Tuning the minimum direct gap of WMoSe4 (C2/m) by varying the strain along [010] under uniaxial stress

To find the strain along [010] under uniaxial stress at which WMoSe4 (C2/m) has a minimum direct gap of 1.412 eV (within 0.008 eV), I ran GFN1-xTB calculations in tblite 0.8.0. Runs are restricted to the following settings: -4.5, -3, -1.5 and 0 %.

A first calculation at 0 % returns 1.459 eV.
The opening run was at the limit of the settings and gave too high a value. All other settings are therefore on the same side, and -1.5 % came next. It returned 1.415 eV.
That meets the target within the tolerance, and the search ends there.